The task is to find, among 10 crystals of four elements, a crystal with a Young's modulus of 139.9 GPa, to within 9.0 GPa. Each candidate is calculated separately with r2SCAN in the unnamed plane-wave code. Before we begin, it helps to see what is known. Earlier calculations give the following volumes per atom for the candidates.

```
candidate            volume per atom (Å³)
Al2In2BiAs3 (Pm)                    27.72
Sc2PdPtSb2 (P-4m2)                  21.32
Cd2SiGeAs4 (I-4)                    24.60
Ba3Hf2SnO9 (P4/mmm)                 14.42
HfTi2NbN4 (P-6m2)                   10.34
Ba2LiRuO6 (Fm-3m)                   13.06
GaInSbP (R3m)                       27.44
Sc4Au4Ge3Sn (P-43m)                 20.79
Cd2HgSe2S (I-4m2)                   27.87
MgHgTeSe (P3m1)                     30.99
```

A trend from earlier results guides the choice. Among crystals of four elements, those whose volume per atom is larger mostly have a Young's modulus that is lower.

We begin with HfTi2NbN4. Its Young's modulus comes out as 405.9 GPa.

The value is above the target. We therefore choose GaInSbP, which has a larger volume per atom of 27.44 Å³, and obtain 86.6 GPa.

Drawing a straight line through the last two results, we expect the target near a volume per atom of 24.59 Å³. The closest remaining candidate is Cd2SiGeAs4 at 24.60 Å³, and it gives 84.1 GPa.

This is a setback. Cd2SiGeAs4 lands further from the target, contrary to the rule of thumb, which shows that the volume per atom is not the only factor. We keep searching. We are below the target, so the next crystal should have a smaller volume per atom. Sc2PdPtSb2 fits, with 21.32 Å³, and gives 143.1 GPa.

That is close enough to 139.9 GPa, and the search ends with this crystal.